Let's find which of 13 crystals of the WC type reaches a maximum zone-centre phonon frequency without LO shift of 405.2 cm⁻¹, within 20.0 cm⁻¹. The maximum zone-centre phonon frequency without LO shift of each candidate comes from CHGNet 0.3.0 in the chgnet package, one at a time. Each candidate's mean nearest-neighbour distance is already known from earlier calculations, and the table shows them.

```
candidate,mean nearest-neighbour distance (Å)
VN,2.06
MgIn,3.13
ZnIn,2.92
InHg,3.20
LiMg,3.07
WN,2.21
NbN,2.25
InCd,3.27
WC,2.21
IrRu,2.69
WP,2.46
TaN,2.24
MoP,2.46
```

So for crystals of the WC type, the earlier results suggest a rule: when the mean nearest-neighbour distance is larger, the maximum zone-centre phonon frequency without LO shift is mostly lower. We use that to pick candidates.

1. We start with InHg, and its maximum zone-centre phonon frequency without LO shift comes out at 32.6 cm⁻¹.
2. Since that's too low, we look for a smaller mean nearest-neighbour distance. For WC the mean nearest-neighbour distance is 2.21 Å, and the result is 415.2 cm⁻¹.

This is close enough to the target of 405.2 cm⁻¹, so the search can stop with this crystal.